### Targeting a prescribed strain normal to the plane of GaInSb2 (P3m1) via the biaxial strain in the (0001) plane

Calculations with PBE+D3 (VASP) are used to find the biaxial strain in the (0001) plane that brings the strain normal to the plane of GaInSb2 (P3m1) to −0.476 %, within 0.090 %. Calculations are available only at the following settings: -2, -1, +1 and +2 %.

The first run, at −2 %, gives 0.944 %. It is known that a crystal that is stretched in a plane usually gets thinner across it. As the value so far is too high, the search moves to −1 %, which gives 0.475 %. A straight line through the last two runs reaches the target at about +1.0 %. The nearest available setting, +1 %, gives −0.438 %. The setting +1 % yields −0.438 %, which satisfies the target of −0.476 %. Three runs were needed.